### Films with (001) faces screened for a given ionisation energy

This search went through 12 films with (001) faces to find one with an ionisation energy of 6.9 eV, within 0.1 eV, with the ionisation energy obtained for each candidate in turn from PBEsol calculations in Quantum ESPRESSO. All structures used here had first been relaxed with PBE. The band gap of each candidate was already known from earlier calculations and is listed below.

| candidate | crystal structure | film | band gap (eV) |
|---|---|---|---|
| ScTaO4(001) | P2/c | 5.2 Å | 2.95 |
| ZrO2(001) | I4_1/amd | 10.8 Å | 3.11 |
| HfGeO4(001) | I4_1/a | 7.9 Å | 3.47 |
| ZrGeSeO3(001) | – | 11 Å, Se at the surface | 0.25 |
| CdSe2(001) | Pa-3 | 13.5 Å | 0.53 |
| TiS2(001) | Fd-3m | 9.8 Å | 0.15 |
| MgHf2O5(001) | Cmcm | 15.7 Å | 3.59 |
| Si2Ge3O10(001) | – | 7 Å, Si at the surface | 0.56 |
| SnSe(001) | rock salt | 12.0 Å | 0.45 |
| Hf2Ge3O10(001) | – | 7 Å, Hf at the surface | 1.44 |
| MgF2(001) | rutile | 10.8 Å | 6.04 |
| ZrHfO4(001) | P2_1/c | 10.8 Å | 3.53 |

Among films with (001) faces, earlier results indicated that the ionisation energy was mostly higher where the band gap was larger. The search was guided by this.

The calculation for the first candidate, ZrGeSeO3(001), gave 4.9 eV. The result was below the target, and we moved to a larger band gap with ScTaO4(001) (2.95 eV), which gave 6.9 eV. The search ended with ScTaO4(001), whose result of 6.9 eV met the target. It had taken two runs.